## Which biaxial strain in the (0001) plane sets the volume per atom of Pb2Bi2Se5 (P-3m1) to a given value

The aim is the biaxial strain in the (0001) plane at which Pb2Bi2Se5 (P-3m1) has a volume per atom of 28.9 Å³ (tolerance 0.1 Å³). Runs were done with rev-vdW-DF2 in VASP 6.6.1. The setting can only take the values -2, -1, 0, +1 and +2 %.

At 0 % the result is 29.1 Å³. The value so far is too high. Since stretching a crystal usually gives it more volume, the next setting to try is -1 %, which gives 28.9 Å³. That is within the tolerance of the target, so the search stops here after two runs.